Identification of a crystal with a target change in volume per atom among selenium-doped crystals

The question to be answered is which of 11 selenium-doped crystals has a change in volume per atom of -0.926 %, within 0.200 %. The change in volume per atom is calculated for one candidate at a time with r2SCAN+rVV10 in the unnamed plane-wave code.

The table below lists the distance to the site's neighbours of the candidates, taken from earlier calculations.

\begin{tabular}{lrrr}
\hline
candidate & crystal structure & defect & mean distance to neighbours (Å) \\
\hline
GeS2 & P4\_2/nmc & Se-doped, cell of 24 atoms & 2.3550 \\
RbSn2AsBr2 & P-6m2 & Se-doped, cell of 24 atoms & 3.2420 \\
WS2 & P6\_3/mmc & Se-doped, cell of 24 atoms & 2.5248 \\
Ge3Bi2Te6 & R3m & Se-doped, cell of 33 atoms & 3.1372 \\
TlI & Cmcm & Se-doped, cell of 24 atoms & 3.2681 \\
PbTiO3 & P4mm & Se-doped, cell of 40 atoms & 2.0179 \\
Ga2TeS2 & I4\_1md & Se-doped, cell of 30 atoms & 2.3689 \\
TaS2 & R3m & Se-doped, cell of 24 atoms & 2.6153 \\
SiS2 & CdI2 type & Se-doped, cell of 54 atoms & 2.4220 \\
CuPN2 & I-42d & Se-doped, cell of 40 atoms & 2.1976 \\
Bi2TeO2 & I4/mmm & Se-doped, cell of 25 atoms & 3.6911 \\
\hline
\end{tabular}

Among selenium-doped crystals, a larger distance to the site's neighbours has mostly been found to go with a smaller change in volume per atom. The choice of candidates is guided accordingly.

The search is begun with Se-doped SiS2, for which 0.558 % is obtained.

As the result is too high, Se-doped TaS2 is taken next, its distance to the site's neighbours of 2.6153 Å being larger. The calculation gives 1.173 %.

The rule of thumb is not followed by Se-doped TaS2, whose result lies further from the target. Factors other than the distance to the site's neighbours must therefore play a part, and the search is continued. As the result is too high, Se-doped Ge3Bi2Te6 is taken next, its distance to the site's neighbours of 3.1372 Å being larger. The calculation gives -0.812 %.

The crystal sought has thus been found, after three runs.